For Ba3Si6N2O12 (P-3), I searched for the share of Ba replaced by Sr that gives a lattice parameter a of 7.528 Å within 0.007 Å, using MACE-MPA-0+D3(BJ) in MACE 0.3.16. The setting can only take the values 0, 33.3, 66.7 and 100 %.

At 100 % the result is 7.393 Å. Too low at the extreme setting means the remaining settings are all on one side. The next run uses 66.7 % and returns 7.465 Å. Fitting a line through the last two results puts the target near 38 %. I ran the nearest setting, 33.3 %: 7.500 Å. A straight line through the last two runs hits the target at about 7 %. The nearest available setting is 0 %, which gives 7.532 Å. That is within the tolerance of the target, so the search stops here after four runs.